Candidates among crystals of space group Imm2 for a specified volume per atom

Which of 13 crystals of space group Imm2 has a volume per atom of 23.688 Å³, within 0.800 Å³? I calculate the volume per atom one candidate at a time with MACE-MPA-0 in MACE. The table shows the mean atomic mass, which is known for all candidates.

```
candidate    mean atomic mass (u)
YTiFe2Co2                   61.05
Ba3In2Te3O3                 97.49
ZrHfTiN3                    59.93
CaZn6O7                     38.88
TiTaNbC3                    59.63
Ta2AlRhO8                   51.65
PtSnSe2S2                   89.31
KLaBi                      129.00
Ti3VSi4Ge4                  49.78
LaLuAl2O6                   46.38
Cd5SeS4                     76.93
HfTi2CN2                    52.37
B3P2N                       18.06
```

I rely on a trend from earlier results for crystals of space group Imm2: those whose mean atomic mass is higher mostly have a volume per atom that is larger.

My first run is for TiTaNbC3. The volume per atom is 10.907 Å³. That is too low, so I turn to a crystal with a higher mean atomic mass: Ba3In2Te3O3, at 97.49 u. It gives 30.275 Å³. Fitting a straight line to the last two results gives a mean atomic mass of about 84.61 u. The nearest candidate left is PtSnSe2S2, at 89.31 u, which gives 24.119 Å³. This is the crystal I was looking for, so the search ends here.